**BaLiAs (P-6m2) and pressure: a step-by-step search for a wanted volume per atom**

Here we search for the pressure that brings the volume per atom of BaLiAs (P-6m2) to 25.525 Å³, to within 0.050 Å³. Each trial is a calculation with PBEsol in GPAW 26.7.0. Only 0, 0.5, 1 and 1.5 GPa are available as settings for the runs, and any answer must be chosen from among them.

A first run at 0 GPa gives us 26.487 Å³. Because the current value is too high, we need to push it the other way. Here a basic physical fact helps: pressure lowers the volume per atom. Following it, we choose 1 GPa and obtain 25.820 Å³.

A straight line through the last two runs reaches the target at about 1.44 GPa. The nearest setting available is 1.5 GPa, and it gives 25.517 Å³. That result is close enough to the target, 25.525 Å³, and the search ends after three runs.

Before moving on, let us collect the runs we have just described in one table, keeping the order in which they were done.

```
pressure (GPa)	volume per atom (Å³)
0	26.487
1	25.820
1.5	25.517
```